We want the share of Pd replaced by Ni at which La2Zn3Pd4Ge3 (P6/mmm) has a volume per atom of 17.9 Å³, to within 0.1 Å³. The runs use PET-OMat-S in UPET. The available settings are 0, 25, 50, 75 and 100 %. There are no runs at any other setting.

We start at 25 %. That gives 18.4 Å³.

That is too high, and one run does not tell us which way to go. So a second run at 75 %: it gives 17.3 Å³.

On a straight line through the last two results, the target sits at about 48 %. At 50 %, the nearest setting, we get 17.9 Å³.

This lies within the tolerance of the target, and the search is done.